Setting the density of Ta3NbSi4 (Pmmm) by varying the pressure

For Ta3NbSi4 (Pmmm), the density depends on the pressure. The aim is a density of 10.56 g/cm³, within 0.05 g/cm³. We calculate it with PBEsol in VASP. The choice of setting is limited. A run can be made at 0, 5, 10 and 20 GPa only.

The first run, at 0 GPa, gives 10.05 g/cm³. So far the result is too low. It is known that pressure raises the density. The search therefore moves to 5 GPa. The value there is 10.32 g/cm³. On a linear estimate, the target lies at about 9.4 GPa. The nearest setting we can use is 10 GPa. There the value is 10.57 g/cm³. That value falls within the tolerance, and the search stops here.

The table below lists all runs described above, in the order in which they were made.

| pressure (GPa) | density (g/cm³) |
|---|---|
| 0 | 10.05 |
| 5 | 10.32 |
| 10 | 10.57 |